Which of 13 crystals of space group P4/mmm that contain ruthenium has a density of states near the Fermi level of 1.110 states/eV per atom, within 0.020 states/eV per atom? The density of states near the Fermi level is calculated with r2SCAN in GPAW 26.7.0, one candidate at a time.

Here are the volumes per atom of all candidates, taken from earlier calculations.

```
candidate   volume per atom (Å³)
TiNb4Ru5                  15.518
CoRu2W                    13.273
TiNbRu2                   15.091
TiNbAl2Ru4                14.263
NbRu                      15.822
NiRuGe2                   13.120
TiTa4Ru5                  15.530
NbCo2Ru                   12.721
ZrRuPb2O6                 13.372
HfNbRu4Si4                15.185
RbRu2BiO6                 12.204
RuW                       14.800
IrRu                      13.896
```

Earlier results for crystals of space group P4/mmm that contain ruthenium show that those with a larger volume per atom mostly have a higher density of states near the Fermi level. This guides the choice of the next candidate.

Candidate 1 is IrRu. The calculation gives 0.885 states/eV per atom.

Since the value lies below the target, we take RuW, whose volume per atom is larger at 14.800 Å³. Its result is 0.930 states/eV per atom.

Too low, so a larger volume per atom is wanted next. TiTa4Ru5, with 15.530 Å³, gives 0.826 states/eV per atom.

The calculation for TiTa4Ru5 moved away from the target. The volume per atom does not decide everything, and the search continues from here. Since the value lies below the target, we take NbRu, whose volume per atom is larger at 15.822 Å³. Its result is 1.113 states/eV per atom.

So this crystal meets the target 1.110 states/eV per atom, and no further candidates need to be checked.